# Finding the biaxial strain in the (0001) plane at which GaInN2 (P3m1) reaches a wanted in-plane stress

This search targets an in-plane stress of -6.179 GPa (within 0.600 GPa) for GaInN2 (P3m1), varying the biaxial strain in the (0001) plane. All runs use PBEsol in VASP 6.6.1. Runs can be performed at -2, -1, +1 and +2 %, but not at any intermediate setting.

Our first run is at +2 % and gives 5.556 GPa. The result so far is too high. Since more stretching needs more tensile stress, we move to -1 %, which gives -3.104 GPa. Drawing a straight line through the latest two points puts the target near -2.1 %. At -2 %, the closest setting, the result is -6.445 GPa. That result meets the target of -6.179 GPa within the tolerance, and we stop after three runs.

Below is a summary of every run so far, listed in the order they were done.

| strain (%) | in-plane stress (GPa) |
|---|---|
| 2 | 5.556 |
| -1 | -3.104 |
| -2 | -6.445 |